The question here is which of 17 crystals of space group P2_1/c has a minimum direct gap of 7.983 eV, within 0.200 eV. The minimum direct gap is calculated with PBE0@PBE in GPAW, one candidate at a time. These calculations start from structures previously relaxed with PBE.

We already know the mean atomic mass of every candidate, as the table below shows.

<table>
<tr><th>candidate</th><th>mean atomic mass (u)</th></tr>
<tr><td>TaNO</td><td>70</td></tr>
<tr><td>HfSe2</td><td>112</td></tr>
<tr><td>ZrHfO4</td><td>56</td></tr>
<tr><td>SrMgTe4</td><td>104</td></tr>
<tr><td>ZrO2</td><td>41</td></tr>
<tr><td>HfSnO4</td><td>60</td></tr>
<tr><td>ZnGeN2</td><td>42</td></tr>
<tr><td>BaMgTe4</td><td>112</td></tr>
<tr><td>BaGa2As2</td><td>85</td></tr>
<tr><td>Rb2SrPbBr6</td><td>95</td></tr>
<tr><td>Na2ZnS2</td><td>35</td></tr>
<tr><td>CaMgTe4</td><td>96</td></tr>
<tr><td>Mg3N2O8</td><td>18</td></tr>
<tr><td>SnSiO4</td><td>35</td></tr>
<tr><td>YNbO4</td><td>41</td></tr>
<tr><td>LaAgTeS</td><td>102</td></tr>
<tr><td>SnPS3</td><td>49</td></tr>
</table>

Since earlier results for crystals of space group P2_1/c show that a higher mean atomic mass mostly goes with a smaller minimum direct gap, this trend serves as a guide in the search. Starting with HfSe2, we obtain 2.397 eV. This is too low, so we turn to a crystal with a lower mean atomic mass: Mg3N2O8, with 18 u. It gives 7.965 eV. It matches the target of 7.983 eV, and the search stops with this crystal.